This search looks for the pressure that brings the maximum zone-centre phonon frequency without LO shift of Ga2InAsP2 (P3m1) to 375.65 cm⁻¹ within 2.00 cm⁻¹. All runs use PBEsol in Quantum ESPRESSO. Only the settings 0, 2, 4 and 6 GPa were available for the runs.

With the setting at 0 GPa, the first result is 351.88 cm⁻¹. Starting at the edge of the range produced a result that was too low. The search therefore continues on the one remaining side with 2 GPa, for which the calculation gives 361.86 cm⁻¹. Linear estimation from the last two runs gives about 4.8 GPa. At 4 GPa, the closest setting available, the result is 371.69 cm⁻¹. Since the value moved toward the target without reaching it, the setting is pushed on to 6 GPa. The result is 380.40 cm⁻¹. Since the target of 375.65 cm⁻¹ falls between the results for 4 GPa and 6 GPa, and no setting lies between these two, no run can meet the tolerance. Setting 4 GPa gives the closest value, 371.69 cm⁻¹. Interpolating linearly, the target would be reached at about 4.9 GPa.